At which biaxial strain in the (001) plane does the density of MoAs (Pnma) reach 8.942 g/cm³, to within 0.020 g/cm³? Calculations with HSE06 in the unnamed plane-wave code are used to find out. The choice of settings is limited to -2, -1, 0, +1 and +2 %, and no further values can be calculated.

At -2 %, the starting point, the result is 9.150 g/cm³. The current value is too high. It is known that stretching a crystal usually lowers its density, so the appropriate next step is 0 %, for which the value is 8.934 g/cm³. The result falls within the tolerance, so no further runs are needed. In all, two runs were made.